I searched 11 crystals that contain tantalum for a density of 10.520 g/cm³, with a tolerance of 0.300 g/cm³, calculating one candidate at a time with PBEsol in VASP 6.6.1. The mean atomic mass is already known for every candidate, as listed below.

```
candidate	structure	mean atomic mass (u)
TaNb2N5	Cmc2_1	55
TaAl10Fe	P312	42
Ti2TaNbN4	R3m	53
TaCrAl10	P312	42
TaNbRuN3	Amm2	69
Ba2TaBiS6	Fm-3m	86
TaVCN	R3m	64
Li16Ta2As8O	R-3	40
Ta3B3N8	P-6	49
Y2Ta2O9	C2/m	53
Ta2SiN	P4/mmm	101
```

In earlier results for crystals that contain tantalum, the ones with a higher mean atomic mass mostly had a higher density, which is what I used here.

I began with Y2Ta2O9. Its density comes out at 6.384 g/cm³. To bring the value up, TaNbRuN3 is chosen for its higher mean atomic mass (69 u). Result: 10.921 g/cm³. The straight line through the last two points hits the target around a mean atomic mass of 68 u. TaVCN is closest among the rest, with 64 u, and gives 10.891 g/cm³. With the value too high, the next candidate is TaNb2N5, with a lower mean atomic mass (55 u). It yields 7.161 g/cm³. After four runs, I have to stop here without a match. Going by the results so far and the rule I used to choose candidates, the crystal I'm after should have a mean atomic mass between 55 u and 64 u, but none of the candidates I haven't tried yet falls in that range. The closest I got was 10.891 g/cm³ for TaVCN.